Adjusting the thickness of a film with (11-20) faces to obtain a chosen band gap for CdO (wurtzite)

At which thickness of a film with (11-20) faces does the band gap of CdO (wurtzite) come to 1.31 eV, within 0.03 eV? This is determined here by calculations with PBEsol+D3, carried out in SIESTA 5.4.2. Runs can be performed at 3.6, 5.4, 7.2 and 9.1 Å, and at no settings in between.

At 5.4 Å, the first calculation gives a value of 0.92 eV. The result falls short of the target, and one run is not enough to tell which way to go. At 7.2 Å, the second run yields 0.79 eV. Turning back past the earlier setting, the next run at 3.6 Å yields 1.30 eV, as the previous step moved away from the target. This meets the target of 1.31 eV within the tolerance, so the search stops after three runs.